For FeNiPt2 (Cmmm), we look for the biaxial strain in the (001) plane that brings the density to 16.195 g/cm³, within 0.030 g/cm³. Each setting is calculated with PBEsol, using VASP 6.6.1. The calculations are limited to -1, 0, +1 and +2 %, and no other settings are possible.

A first calculation at 0 % gives 16.036 g/cm³. So far the result is too low. From physics we know that stretching a crystal usually lowers its density. Following that, the next run is at -1 %, which gives 16.215 g/cm³. This is within the tolerance, so the search stops here.